The share of Sn replaced by Si at which the band gap of SnO2 (Pbcn) reaches 6.85 eV, within 0.20 eV, is determined from r2SCAN calculations performed with VASP. Only the settings 0, 25, 50, 75 and 100 % were accessible to the calculations.

An initial run at 0 % yields 2.04 eV. The value from the first run at an extreme setting was found to be too low, which left settings on one side only. 50 % was taken next and gave 3.31 eV. The direction is confirmed but the distance is too short, so the next run is placed at 75 %. It results in 4.66 eV. The change was in the correct direction yet insufficient. A run further along, at 100 %, yields 6.72 eV. The tolerance is therefore satisfied, and the search was completed after four runs.